Which of 9 crystals of space group P4/mmm that contain nitrogen has a band gap of 2.7 eV, within 0.1 eV, is examined here with PBE in CP2K, the band gap being calculated for one candidate at a time. Prior to these calculations, the structures were relaxed with PBEsol. The table below lists the known mean atomic mass of each candidate.

\begin{tabular}{lr}
\hline
candidate & mean atomic mass (u) \\
\hline
ZrVN2 & 42.55 \\
YAl2InN4 & 39.21 \\
Al7GaN8 & 23.17 \\
TiNbN2 & 42.20 \\
Y2Al5GaN8 & 30.91 \\
ZrNbN2 & 53.04 \\
Sc2AlGaN4 & 30.33 \\
Sc4AlGaN6 & 30.05 \\
Ca3BN3 & 24.72 \\
\hline
\end{tabular}

For crystals of space group P4/mmm that contain nitrogen, it is known from earlier results that the band gap is mostly smaller where the mean atomic mass is higher. This relation served as a guide in the search. Calculation of Ca3BN3 as the first candidate yields 0.6 eV. The value is too low, and Al7GaN8, having a lower mean atomic mass of 23.17 u, is therefore examined. It gives 2.7 eV. This crystal is therefore the one that was sought, and the search was concluded after two runs.